# A search for a given bulk modulus among crystals of space group Pm that contain nitrogen

The goal is a bulk modulus of 183 GPa, within 4 GPa. There are 10 crystals of space group Pm that contain nitrogen to choose from, and each is calculated with PET-MAD-S 1.6 in UPET 0.3.1 only when needed. The table below lists the formation energy of every candidate, taken from earlier calculations.

```
candidate	formation energy (eV/atom)
YAlGa2N4	-1.05
Hf2Ge3SnN8	-0.53
Zr3TiN2	-1.41
Sc6AlIn3N10	-1.42
ZrHf5N4	-1.58
NbV2CN2	-0.84
GaIn3AsN3	-0.05
ZrHf3Si2N2	-1.19
Si4GeSnN8	-0.76
In8Sb3N5	0.14
```

The choice is guided by earlier results for crystals of space group Pm that contain nitrogen, where a lower bulk modulus is mostly found together with a higher formation energy. First, In8Sb3N5 is calculated, giving 55 GPa. That is too low, so the next candidate should have a lower formation energy: YAlGa2N4, with -1.05 eV/atom. It gives 166 GPa. Drawing a straight line through the last two results gives a formation energy of about -1.23 eV/atom. The closest remaining candidate is ZrHf3Si2N2, at -1.19 eV/atom, which gives 147 GPa. Moving to ZrHf3Si2N2 took the value away from the target. Since formation energy does not tell the whole story, the search continues. Since the result is too low, we pick a crystal with a lower formation energy, namely ZrHf5N4 (-1.58 eV/atom), and get 182 GPa. That is within the tolerance, so this crystal is the answer, found after four runs.